Search over share of Cd replaced by Zn for a set lattice parameter c in HgCdTe2 (P3m1)

The aim is to find the share of Cd replaced by Zn at which the lattice parameter c of HgCdTe2 (P3m1) reaches 14.8691 Å, to within 0.0200 Å. Calculations with PET-OMAD-S in UPET are used for this. No settings other than 0, 25, 50, 75 and 100 % are available for calculation.

A first run at 0 % yields 15.0823 Å. The search began at one end of the range, where the value came out too high. Moving to the only side left, 25 % gives 14.9732 Å. The straight line through the two most recent runs meets the target at about 49 %. At 50 %, the nearest setting, the result is 14.8637 Å. With 14.8637 Å at 50 %, the target of 14.8691 Å is reached after three runs.